I tried to identify which of 10 crystals that contain niobium has a minimum direct gap matching 3.311 eV within 0.100 eV. For this I ran r2SCAN+D3(BJ)-ATM calculations in the unnamed plane-wave code, one candidate at a time.

Before calculating anything, I listed the known mean atomic mass of every candidate.

| candidate | structure | mean atomic mass (u) |
|---|---|---|
| Sr2NbInO6 | Fm-3m | 47.9 |
| NbAlO4 | Pbcn | 30.6 |
| K2TaNbO6 | P4/mmm | 44.8 |
| RbKNb2O6 | R3m | 40.6 |
| LaNbO4 | P-4m2 | 49.3 |
| NbBr2O | C2 | 67.2 |
| NbGaO4 | P2/c | 37.8 |
| TaNbSe5 | P1 | 95.5 |
| KNbO3 | P4mm | 36.0 |
| NbCl5 | P2_1/c | 45.0 |

My choice was guided by a trend in earlier results for crystals that contain niobium: those with a higher mean atomic mass mostly have a smaller minimum direct gap. The first candidate I calculated was K2TaNbO6, and its minimum direct gap came out as 2.416 eV. This was too low, so I chose a crystal with a lower mean atomic mass next: KNbO3, whose mean atomic mass is 36.0 u. It gave 2.905 eV. Since the result was below the target, I moved to a lower mean atomic mass and tried NbAlO4 (30.6 u), which gave 3.325 eV. I found that NbAlO4 reaches 3.325 eV, which meets the target, so the search ended here after three runs.